Tuning the mean nearest-neighbour distance of C (P6_3/mmc) by share of C replaced by Si

We determine the share of C replaced by Si for which the mean nearest-neighbour distance of C (P6_3/mmc) comes to 2.3725 Å, within 0.0400 Å, by a sequence of calculations with PBE in GPAW. At settings other than 0, 37.5, 62.5, 87.5 and 100 %, no runs could be done.

The calculation at 62.5 % serves as a starting point and gives 1.9123 Å. This value is too low. Since a single run does not indicate in which direction to proceed, a second run is made at 37.5 %. It gives 1.7743 Å. The last step went in the wrong direction. The next run is therefore at 87.5 %, on the other side, and gives 2.1939 Å. The direction was correct, the step too small. Continuing to 100 % gives 2.3670 Å. The result therefore agrees with the target of 2.3725 Å within the tolerance, and no further run is needed.

For reference, the complete sequence of runs is given below.

| share replaced (%) | mean nearest-neighbour distance (Å) |
|---|---|
| 62.5 | 1.9123 |
| 37.5 | 1.7743 |
| 87.5 | 2.1939 |
| 100 | 2.3670 |